### Share of Sn replaced by Ge required for a target volume per atom in SnO2 (I4_1/amd)

For SnO2 (I4_1/amd), the share of Sn replaced by Ge that gives a volume per atom of 12.2 Å³ within 0.2 Å³ is determined with PBEsol, using VASP 6.6.1. Calculations can be carried out at 0, 25, 50, 75 and 100 % and at no other settings.

A value of 11.3 Å³ results from the initial run at 75 %.

A second run at 50 % is needed, because the first value is too low and one run gives no direction. It yields 12.2 Å³.

The target of 12.2 Å³ is thereby met within the tolerance. No further runs are needed.